Here we search for the share of As replaced by Sb that gives Ga2In2As3P (Pmm2) a lattice parameter c of 12.1944 Å, within 0.0300 Å, using PET-OMat-S in UPET. The choice is limited to 0, 16.7, 50, 83.3 and 100 %, the only settings at which runs can be made.

The first run, at 83.3 %, gives 12.4403 Å. This is above the target, but one point does not give a direction. A second run at 16.7 % gives 11.9964 Å.

A straight line through the last two runs reaches the target at about 46 %. The nearest available setting is 50 %, which gives 12.2026 Å. That is close enough to 12.1944 Å, so we stop.

Here are all the runs from this text, in the order they were carried out.

| share replaced (%) | c (Å) |
|---|---|
| 83.3 | 12.4403 |
| 16.7 | 11.9964 |
| 50 | 12.2026 |